Target: a density of 3.1 g/cm³, within 0.2 g/cm³. Candidates: 16 crystals of space group I4/mmm. Method: PBE in SIESTA, one calculation per candidate.

Already known for all candidates is the mean atomic mass, listed below.

| candidate | mean atomic mass (u) |
|---|---|
| TaAl2Ni | 73.4 |
| Ca2PdCl2O2 | 41.4 |
| SnPb2O4 | 85.3 |
| Co2PdSi6 | 43.6 |
| MnPd3 | 93.5 |
| CsRb4Ca2As3 | 78.0 |
| Mg2Sn2PbS5 | 65.4 |
| CaFe2P2 | 42.7 |
| ZnAg2 | 93.7 |
| SrLa2Cu2O6 | 53.5 |
| Al3Mo | 44.2 |
| BaN2 | 55.1 |
| Ca3Ru2O7 | 36.2 |
| CaSc2CO2 | 29.0 |
| CaCu2Ge2 | 62.5 |
| BaLaBi | 161.7 |

Among crystals of space group I4/mmm, a higher mean atomic mass has mostly gone with a higher density in earlier results. That is used here to pick candidates. The first candidate is ZnAg2, with a density of 9.3 g/cm³. Too high, so the next pick has a lower mean atomic mass. That is CaSc2CO2, at 29.0 u, and it comes out at 3.2 g/cm³. This crystal meets the target, so the search is done.